This search looks among 12 crystals of space group C2/m for one whose formation energy is −0.580 eV/atom within 0.100 eV/atom, calculating candidates one by one with r2SCAN in VASP. The table below gives the mean nearest-neighbour distance of each candidate, taken from earlier calculations.

```json
[
  {"candidate": "ZrHfSi4", "mean nearest-neighbour distance (Å)": 2.56},
  {"candidate": "Sc3In2N5", "mean nearest-neighbour distance (Å)": 2.25},
  {"candidate": "LuGaO3", "mean nearest-neighbour distance (Å)": 2.00},
  {"candidate": "HfTi2SiO8", "mean nearest-neighbour distance (Å)": 1.86},
  {"candidate": "HfMo2N3", "mean nearest-neighbour distance (Å)": 2.19},
  {"candidate": "Au3BiSe4", "mean nearest-neighbour distance (Å)": 2.62},
  {"candidate": "Co2NiPtSi8", "mean nearest-neighbour distance (Å)": 2.30},
  {"candidate": "Na2CO3", "mean nearest-neighbour distance (Å)": 1.66},
  {"candidate": "HfTa2NbC4", "mean nearest-neighbour distance (Å)": 2.24},
  {"candidate": "GeSn4PbSe6", "mean nearest-neighbour distance (Å)": 2.90},
  {"candidate": "Cu7AgO4", "mean nearest-neighbour distance (Å)": 1.86},
  {"candidate": "Hf3Ti2NbN6", "mean nearest-neighbour distance (Å)": 2.18}
]
```

For crystals of space group C2/m, earlier results indicate that the formation energy is mostly higher where the mean nearest-neighbour distance is larger, and the search made use of this.

Starting with Au3BiSe4, the calculated formation energy is −0.113 eV/atom.

This is too high, so a crystal with a smaller mean nearest-neighbour distance comes next: ZrHfSi4, whose mean nearest-neighbour distance is 2.56 Å. It gives −0.607 eV/atom.

That places it within the tolerance, and the search concludes after two runs.